Which biaxial strain in its plane gives ZrTeSe (single layer) the right film height

So, for ZrTeSe (single layer): which biaxial strain in its plane brings its film height to 3.270 Å, to within 0.010 Å? We'll work it out with vdW-DF-cx, using SIESTA 5.4.2. The runs are limited to -3, -1.5, 0, +1.5 and +3 %, with nothing in between.

The first run, at -1.5 %, gives 3.444 Å.

That's too high, and from one run we can't tell which way to go, so we try 0 %. It gives 3.385 Å.

A linear estimate based on the last two runs says about +2.9 %. The nearest setting we have is +3 %, giving 3.276 Å.

That lands inside the tolerance around the target of 3.270 Å, so we stop.

Here are all the runs from above, in the order we did them.

```
strain (%)	height (Å)
-1.5	3.444
0	3.385
3	3.276
```